The task is to find the biaxial strain in the (110) plane at which SiGe7 (P-43m) has an in-plane stress of -1.53 GPa, allowing a deviation of 0.30 GPa. To do so, we perform calculations with PBEsol in GPAW. The available settings are limited to -2, -1, +1 and +2 %, and the answer must be sought among these.

Our starting point is +1 %, which gives 1.60 GPa. Our result is too high, and we use what is known to decide the next step. As more stretching needs more tensile stress, the appropriate setting is -1 %. With it we obtain -1.70 GPa. This is within the tolerance of the target, so the search ends here after two runs.